Calculations with PET-OMAD-S, run in UPET, were set up to find the strain along [111] under uniaxial stress at which the uniaxial stress of LiH (rock salt) reached -0.6 GPa, give or take 0.2 GPa. Only a fixed set of settings was available for the simulations: -1.6, -0.8, +0.8 and +1.6 %.

The initial run was made at +0.8 % and gave 0.8 GPa. The value so far was too high. Since more stretching needs more tensile stress, the next run used -1.6 %, which gave -1.4 GPa. Drawing a straight line through the two latest results suggested about -0.73 %. The nearest setting, -0.8 %, gave -0.7 GPa. This result fell within the tolerance, so no further runs were needed. In all, the search took three runs.

All of these runs are collected in the following table, in the order they were carried out.

```
strain (%)  uniaxial stress (GPa)
0.8                           0.8
-1.6                         -1.4
-0.8                         -0.7
```